The question was at which biaxial strain in the (100) plane the mean nearest-neighbour distance of La4Ni3O8 (I4/mmm) reached 2.149 Å, within 0.001 Å. It was answered with PBE calculations in VASP 6.6.1. Runs were available for -1, 0, +1 and +2 %, and only for these.

A first run was made at 0 %. It gave 2.159 Å.

It is known that stretching a crystal usually moves its atoms apart. With the value too high, −1 % was chosen next and gave 2.149 Å. The search ended here, since the result was within the tolerance.